This search looks for a band gap of 0.635 eV, within 0.080 eV, among 10 crystals that contain arsenic. Each candidate is calculated in turn, using HSEsol in VASP. The crystal structures were relaxed with PBEsol before these calculations. Candidates and their known mean atomic mass:

| candidate | structure | mean atomic mass (u) |
|---|---|---|
| Y2AsPO8 | I-42d | 34 |
| Cd4AsPCl2 | Pm | 78 |
| Na3As | Fm-3m | 36 |
| Ga2SbAs | P-4m2 | 84 |
| Al2InSbAs2 | P3m1 | 73 |
| NaTiAs | P4/nmm | 49 |
| LiCdAs | half-Heusler | 65 |
| InAs | rock salt | 95 |
| TlAs | zinc blende | 140 |
| Al3Ga2InAs3P3 | P1 | 54 |

In earlier results for crystals that contain arsenic, the mean atomic mass and the band gap mostly move in opposite directions. A higher mean atomic mass points to a smaller band gap. This guides the search. The first candidate is Al2InSbAs2. Its band gap comes out as 1.018 eV. This is too high. So a crystal with a higher mean atomic mass is next: Cd4AsPCl2, with 78 u. It gives 1.520 eV. The result for Cd4AsPCl2 moved away from the target, against the rule of thumb. So mean atomic mass is not all that counts. The search goes on. To bring the value down, the search moved to a higher mean atomic mass: InAs, with 95 u, gave 0.000 eV. Linear estimate: a mean atomic mass of about 88 u. Nearest remaining candidate: Ga2SbAs (84 u). Result: 0.586 eV. This is the crystal the search looked for.